The search concerns which of 17 crystals that contain vanadium has an effective hole mass of 0.87 mₑ to within 0.07 mₑ. Candidates are evaluated one by one using PBE in GPAW.

For each candidate, the minimum direct gap obtained in earlier calculations is summarised in the table below.

<table>
<tr><th>candidate</th><th>minimum direct gap (eV)</th></tr>
<tr><td>VGaC2 (R3m)</td><td>1.35</td></tr>
<tr><td>VGaC2 (P6_3mc)</td><td>0.79</td></tr>
<tr><td>V3Sb3N8 (Pm)</td><td>0.77</td></tr>
<tr><td>Na3VP2Cl2 (Fmm2)</td><td>0.66</td></tr>
<tr><td>KSrVO4 (Pnma)</td><td>3.75</td></tr>
<tr><td>MgV2GeO8 (Amm2)</td><td>0.80</td></tr>
<tr><td>KVCu2Se4 (Ama2)</td><td>0.91</td></tr>
<tr><td>MgV2SiO8 (Amm2)</td><td>0.83</td></tr>
<tr><td>VCoSi (half-Heusler)</td><td>1.07</td></tr>
<tr><td>V2Cd2O7 (C2/m)</td><td>2.60</td></tr>
<tr><td>TaVO5 (Cm)</td><td>1.76</td></tr>
<tr><td>NbVS5 (Pmn2_1)</td><td>0.67</td></tr>
<tr><td>TaV2PO10 (Pm)</td><td>1.23</td></tr>
<tr><td>V2Zn2O7 (C2/m)</td><td>2.47</td></tr>
<tr><td>Na3VAs2Cl2 (Fmm2)</td><td>0.53</td></tr>
<tr><td>VBi2AsO8 (I-4)</td><td>2.37</td></tr>
<tr><td>VAlCd4O8 (P2/m)</td><td>0.43</td></tr>
</table>

For crystals that contain vanadium, it is known from earlier results that the effective hole mass is mostly larger where the minimum direct gap is larger. This relation is applied when candidates are chosen. The search begins with VGaC2 (R3m), for which an effective hole mass of 1.05 mₑ is calculated. The result lies above the target, and the next candidate is therefore TaV2PO10, whose minimum direct gap is smaller at 1.23 eV. A value of 4.38 mₑ is obtained. This result for TaV2PO10 runs counter to the rule of thumb, so the minimum direct gap cannot be the sole determining factor. The search continues with the remaining candidates. A smaller minimum direct gap is sought next because the value is too high, and VAlCd4O8, with a minimum direct gap of 0.43 eV, gives 0.72 mₑ. From a straight line through the two most recent results, a minimum direct gap of about 0.46 eV is expected to meet the target. Na3VAs2Cl2 (0.53 eV) comes closest among those left and gives 0.91 mₑ. With this value, the target of 0.87 mₑ is reached, and this crystal was taken as the answer after four runs.